Our question concerns BAs (zinc blende): what biaxial strain in the (001) plane brings its mean nearest-neighbour distance to 2.0367 Å, give or take 0.0030 Å? To find out, we run PBEsol calculations in GPAW. The calculations in this exercise can only be run at the following settings: -3, -1.5, 0, +1.5 and +3 %.

Our first run is at +3 %, and it comes out at 2.0982 Å.

Our current result is too high, and we know that stretching a crystal usually moves its atoms apart. This tells us which side of the range to search, and the next run, with 0 %, gives 2.0674 Å.

Fitting a straight line through the last two runs, we expect the target at about -3.0 %, so the next run is at -3 %, the nearest possible setting. It gives 2.0374 Å.

Since the value now falls within the tolerance, no further runs are needed, and the search finishes after three runs.